### Worked example: searching crystals that contain oxygen for a given effective electron mass

Among 9 crystals that contain oxygen, we search for one with an effective electron mass of 0.33 mₑ within 0.01 mₑ, calculating each candidate separately with PBE+U in Quantum ESPRESSO.

The band gap of each candidate is known from earlier calculations and is listed in the table below.

| candidate | structure | band gap (eV) |
|---|---|---|
| MgTiO3 | cubic perovskite | 1.6 |
| SrTiSnPbO6 | F-43m | 2.8 |
| ZrGeO4 | Cmmm | 1.3 |
| ZrGeO4 | P-4m2 | 1.0 |
| LaCuSO | P4/nmm | 2.2 |
| BaSrHfTiO6 | F-43m | 2.7 |
| SnSiO4 | F-43m | 2.8 |
| HfGeO4 | P2/c | 3.3 |
| HfTiPb2O6 | Pmm2 | 2.5 |

Since earlier results for crystals that contain oxygen show that a larger band gap mostly comes with a larger effective electron mass, the band gap serves as a guide. We begin with SrTiSnPbO6 and obtain 0.43 mₑ. To bring the result down, the search picks a crystal with a smaller band gap: HfTiPb2O6 (2.5 eV). It gives 0.33 mₑ. This is the crystal we were looking for, so the search ends.